SIESTA calculations with PBE guide the search. The target is a Fermi velocity of 4.12 ×10⁵ m/s for LaPd2 (P6/mmm), within 0.02 ×10⁵ m/s. We vary the biaxial strain in the (0001) plane. We restrict the search to the settings we can compute, which are -2, -1, 0, +1 and +2 %.

Run one uses 0 % and yields 4.37 ×10⁵ m/s.

Too high. To find the direction we need a second point. At -2 % the result is 4.13 ×10⁵ m/s. This is close enough. We end the search here.